The volume per atom across crystals that contain molybdenum and the search for a target value

Using MACE-MPA-0 in MACE, we calculate the volume per atom of 11 crystals that contain molybdenum one by one until a value of 14.838 Å³, within 0.400 Å³, is found. The mean atomic mass of each candidate is already known and is listed below.

```
candidate   structure  mean atomic mass (u)
RbIn2MoF6       Fm-3m                  52.5
Cr7Mo6           R-3m                  72.3
NbMo        CsCl type                  94.4
Cr5Mo3         P4/mmm                  68.5
Co3Mo        P6_3/mmc                  68.2
AlRuMo2       Heusler                  80.0
Zr2CrMo5N8       P2/m                  51.6
MoSb        CsCl type                 108.9
Ti4MoN5          R-3m                  35.7
Cr4Mo4CN7        P3m1                  43.9
TaMo2B6        P6/mmm                  48.6
```

In crystals that contain molybdenum, as earlier results show, those with a higher mean atomic mass mostly also have a larger volume per atom. The search is directed accordingly.

The first candidate is Co3Mo, with a volume per atom of 11.573 Å³. Since the result is too low, the next candidate should have a higher mean atomic mass. We choose NbMo, with 94.4 u, and obtain 16.902 Å³. A straight line through the last two results puts the target at a mean atomic mass of about 84.3 u. Of the crystals left, AlRuMo2 comes nearest, with 80.0 u, and gives 15.106 Å³. With this result, the crystal sought has been found, after three runs in total.